At which biaxial strain in the (0001) plane does the minimum direct gap of CuScO2 (P6_3/mmc) come to 2.169 eV, within 0.006 eV? PBE calculations in PySCF were used to find out. Structural relaxation had been done separately, with PBEsol. No runs could be made outside the settings -3, -2, -1 and 0 %.

Run one was done at -2 % and gave 2.127 eV. The result fell short of the target, and a single run did not show which way to go. A second run at -1 % gave 2.169 eV. The result met the target of 2.169 eV within the tolerance, so no further runs were made.